We require a crystal, from 12 crystals that contain cobalt, whose density is 6.517 g/cm³ (tolerance 0.200 g/cm³). Each candidate is calculated in turn with CP2K at the PBEsol level. The mean atomic mass of each candidate is already known and is listed below.

\begin{tabular}{lrr}
\hline
candidate & structure & mean atomic mass (u) \\
\hline
CoNi2Ge6 & I4/mmm & 68 \\
NbCoAgRh & Pmmm & 91 \\
CoPd & R-3m & 83 \\
TiAlCo4 & F-43m & 52 \\
CoMoSi & half-Heusler & 61 \\
CoNi2Si6 & Immm & 38 \\
CoPd3Si2Ge2 & Pm & 72 \\
V2Co & antifluorite & 54 \\
YNbCoAu & Amm2 & 109 \\
CoNiRuSi6 & I4mm & 43 \\
CoPd2RuSi8 & R-3m & 50 \\
Co2NiPtSi8 & C2/m & 50 \\
\hline
\end{tabular}

The selection draws on earlier results for crystals that contain cobalt, in which a higher mean atomic mass has mostly been accompanied by a higher density.

Starting with CoPd3Si2Ge2, the density comes out at 8.201 g/cm³.

The value exceeds the target. We therefore moved to V2Co, whose mean atomic mass is lower at 54 u, and obtained 6.450 g/cm³.

This is the crystal sought, and the search ends after two runs.